The lattice parameter c of Sb2TeSe2 (R-3m) as a function of pressure

The aim here is to find the pressure that gives Sb2TeSe2 (R-3m) a lattice parameter c of 29.208 Å, within 0.040 Å. I ran the calculations with r2SCAN+D3(BJ) in the unnamed plane-wave code. The available settings are 0, 0.5, 1 and 2 GPa. No runs are possible between or beyond these values.

The search began at 2 GPa, with a result of 28.637 Å. The current value is too low. Pressure usually shortens the lattice parameters, so I chose 1 GPa as the next setting. It gave 28.989 Å. A linear estimate from the last two runs points to about 0.38 GPa. I used 0.5 GPa, the closest available setting, and it gave 29.215 Å. Since this lies within the tolerance, no further runs were needed. The search took three runs in total.